**Finding the pressure at which KNbO3 (P4mm) has a given density**

Exercise: at which pressure does the density of KNbO3 (P4mm) reach 4.60 g/cm³, within 0.02 g/cm³? We answer this with calculations using r2SCAN in the unnamed plane-wave code. The runs can be done at -2, -1, 0, 1.8, 4.2, 9, 18, 30 and 45 GPa. No other settings are possible.

First, a run at 1.8 GPa. This gives 4.67 g/cm³. The value so far is too high. We know that pressure raises the density. So the next setting is -2 GPa, on the side this points to. It gives 4.51 g/cm³. The last two runs define a straight line. On it, the target lies at roughly 0.1 GPa. The closest setting we can use is 0 GPa, which gives 4.60 g/cm³. The result lies within the tolerance. We are done after three runs.